## Search among crystals that contain phosphorus for a given minimum direct gap

Aim: find which of 16 crystals that contain phosphorus has a minimum direct gap of 1.626 eV, within 0.070 eV. The minimum direct gap is calculated with rev-vdW-DF2 in VASP 6.6.1, one candidate at a time. Table: formation energy for each candidate, from earlier calculations.

```
candidate	structure	formation energy (eV/atom)
Ge2PBr	Pmn2_1	-0.28
AlB7P8	Pmm2	0.14
NaPO3	R3m	-2.04
AgBiPCl	R3m	-0.25
MnPO3	C2/m	-1.71
YbGePCl	R3m	-1.28
AlPN2	C2/m	-0.63
InPO3	R3m	-1.67
Ga3B3PN5	P-6m2	0.09
AsP5	Cm	0.03
PtSnP2Se6	C2	-0.14
AlB3PN3	Imm2	-0.84
NiPO3	C2/m	-1.42
GaB3P2N2	R3m	-0.43
B3PN2	R32	-0.67
Al3PSeS2	Cm	-0.67
```

For crystals that contain phosphorus, earlier results link formation energy and minimum direct gap. A higher formation energy mostly comes with a smaller minimum direct gap. The choice below follows this.

The first candidate, AlB7P8, gives 0.589 eV. Too low. So the next candidate has a lower formation energy. This is AlB3PN3, at -0.84 eV/atom. Result: 2.166 eV. A straight line through the last two results puts the target at a formation energy of about -0.50 eV/atom. Closest among those left is GaB3P2N2 (-0.43 eV/atom), which gives 1.082 eV. A linear estimate places the target near a formation energy of -0.64 eV/atom. The next candidate is AlPN2 (-0.63 eV/atom), the closest of those remaining, with a result of 1.647 eV. This crystal is the one sought. The search ends.